Using AFQMC in the unnamed code with VASP 6.6.1, the cohesive energy is calculated for candidates from 15 crystals of three elements in turn until one lies within 0.070 eV/atom of 4.021 eV/atom. Before the present calculations, each structure was relaxed with r2SCAN.

The following table gives the known mean atomic mass of each candidate.

| candidate | structure | mean atomic mass (u) |
|---|---|---|
| MgZnO2 | P-4m2 | 30.4 |
| SrMg2O3 | Immm | 30.7 |
| CaMgC4 | Cmmm | 18.7 |
| B4AsP3 | Cm | 26.4 |
| GaAlN2 | P3m1 | 31.2 |
| Be4S3O | P-43m | 18.5 |
| B6SbP5 | P31m | 28.5 |
| Al3InAs4 | Amm2 | 61.9 |
| GaAgSe2 | P-4m2 | 83.9 |
| LiAlO2 | P4_12_12 | 16.5 |
| Sr3PbO4 | Pm-3m | 66.8 |
| LiGaO2 | R3m | 27.2 |
| AlAgS2 | P3m1 | 49.7 |
| SrCa2O3 | Immm | 36.0 |
| Mg2AsN3 | Cmc2_1 | 27.6 |

The candidates are crystals of three elements. For such crystals of three elements, earlier results link a higher mean atomic mass with a lower cohesive energy in most cases. The choice relies on this link. Starting with LiGaO2, the result is 4.596 eV/atom. To bring the value down, AlAgS2 is calculated next, with a higher mean atomic mass of 49.7 u. It yields 4.003 eV/atom. This crystal meets the target, which ends the search.